The question here is at which pressure the density of ZnPbTe2 (P-6m2) reaches 6.25 g/cm³, within 0.02 g/cm³. I answered it with PBE+D3(BJ) calculations in CP2K 2026.2. Only a fixed set of settings could be run, namely 0, 0.5, 1 and 1.5 GPa.

My first calculation was made at 0 GPa and gave 5.96 g/cm³. It is known that pressure raises the density. Because the current value was too low, this pointed to 0.5 GPa as the next setting, and the run there gave 6.10 g/cm³. A straight line through the last two runs reaches the target at about 1.04 GPa. The nearest available setting is 1 GPa, and it gave 6.25 g/cm³. Since this value lies within the tolerance, no further runs were needed, and the search took three runs in total.